# Finding the share of Mg replaced by Zn that sets the maximum zone-centre vibration frequency of Mg2GeO4 (spinel)

Task: find the share of Mg replaced by Zn at which Mg2GeO4 (spinel) has a maximum zone-centre vibration frequency of 742.03 cm⁻¹, within 0.60 cm⁻¹. The runs use PBEsol in VASP. The choice of setting is limited to 0, 25, 50, 75 and 100 %.

We begin at 25 % and get 740.12 cm⁻¹.

The value is below the target. The direction is not yet known. A second run at 75 % gives 728.17 cm⁻¹.

That step went the wrong way. A run at 0 %, on the other side, gives 741.69 cm⁻¹.

This is within the tolerance. The search ends.